The question here is which of 10 crystals that contain sulfur has a longitudinal speed of sound of 5.0 km/s, within 0.1 km/s. The longitudinal speed of sound is calculated with MACE-MPA-0 in MACE, for one candidate at a time.

The table below lists the mean atomic mass, already known, for each of the candidates.

```
candidate       structure  mean atomic mass (u)
HfTiS4             P2_1/m                 59.10
Ba3CaRu2S9          P-3m1                 62.85
MnZnCd2S4              Cm                 59.17
Mg6ZnCdS8             P-1                 36.26
Li2ZnSiSe2S2           C2                 41.18
MgS           zinc blende                 28.18
KLiTa2S6             Cmmm                 60.03
Mg2InCuS4           I-42m                 44.40
PbS             NiAs type                119.63
Mg2PbS3             P-3m1                 58.66
```

Earlier results for crystals that contain sulfur show that those with a higher mean atomic mass mostly have a lower longitudinal speed of sound. This guides the choice among the candidates. We begin with PbS, for which the calculation gives 3.3 km/s. To raise the result, a crystal with a lower mean atomic mass is chosen, namely Ba3CaRu2S9 at 62.85 u, and it yields 4.3 km/s. Since the result falls short of the target, we turn to a lower mean atomic mass and take Mg2InCuS4, with 44.40 u, which gives 5.2 km/s. Since the result exceeds the target, we turn to a higher mean atomic mass and take Mg2PbS3, with 58.66 u, which gives 4.9 km/s. This is the crystal that was sought, and the search ends here.